Among 12 films that contain oxygen, the one with an electron affinity of 3.6 eV is to be found, to within 0.1 eV. The candidates are calculated one at a time in VASP with PBEsol. Before these calculations, the crystal structures had been relaxed with r2SCAN. Earlier calculations have provided the band gap of all candidates. They are collected in the following table.

```
candidate,crystal structure,film,band gap (eV)
SiGeO4(100),Cmmm,12.3 Å,2.9
Y2ScAlO6(11-20),P-6m2,7.1 Å,3.2
Sr2MgWO6(100),I4/m,11.0 Å,1.8
InGaZnO4(11-20),R3m,8.2 Å,1.4
LiTaO3(11-20),R3c,5.2 Å,3.9
HfSnO4(100),Cmmm,13.4 Å,1.5
PbSbAsO6(11-20),P312,5.2 Å,3.0
Ag4WO4(001),I4/mmm,9.7 Å,1.4
HfGeO4(100),Cmmm,12.9 Å,1.2
Ca4P2O(100),I4/mmm,11.3 Å,0.2
MgO(110),rock salt,6.0 Å,2.0
BaZrO3(100),I4/mcm,11.9 Å,3.5
```

From earlier results it is known that, for films that contain oxygen, the electron affinity is mostly smaller when the band gap is larger. This rule, which is limited to films that contain oxygen, is followed here.

The first candidate is Ag4WO4(001), for which an electron affinity of 3.9 eV is obtained.

A larger band gap should bring the value down, so HfSnO4(100) is chosen, with 1.5 eV. Its result is 6.0 eV.

With HfSnO4(100), the search has moved away from the target, contrary to the rule of thumb. Band gap is thus only a rough guide, and further candidates are tried. A larger band gap should bring the value down, so Y2ScAlO6(11-20) is chosen, with 3.2 eV. Its result is 1.9 eV.

A linear estimate from the last two results gives a band gap of about 2.5 eV for the target. Among those left, SiGeO4(100) is nearest with 2.9 eV. It gives 5.1 eV.

From the last two results, a straight line suggests a band gap of about 3.0 eV. The candidate closest to this is PbSbAsO6(11-20), with 3.0 eV, and a value of 3.6 eV is found.

With this crystal the target is reached, so no further candidates need to be calculated.